Which of 8 crystals of the Cu3Au type has a net spin moment per atom of 1.56 μB, within 0.05 μB? The net spin moment per atom is calculated with PW91 in FLEUR MaX-R8.1, one candidate at a time. Before these calculations, all structures were relaxed with a different method, PBEsol.

Earlier calculations give the density of states near the Fermi level of each candidate:

```
candidate  DOS within 0.2 eV of the Fermi level (states/eV per atom)
GaFe3                                                          0.542
MnNi3                                                          1.090
Ni3Pt                                                          1.615
CoCu3                                                          1.005
FeNi3                                                          0.748
AgRu3                                                          1.442
Fe3Ge                                                          0.709
Fe3Ni                                                          1.381
```

Guide for the search: in earlier results for crystals of the Cu3Au type, a higher density of states near the Fermi level mostly came with a smaller net spin moment per atom.

1. The calculation for GaFe3, the first candidate, gives 1.69 μB.
2. The value exceeds the target. A crystal with a higher density of states near the Fermi level is next, Fe3Ge with 0.709 states/eV per atom, and it gives 1.57 μB.

The search ends with Fe3Ge, whose value of 1.57 μB meets the target of 1.56 μB.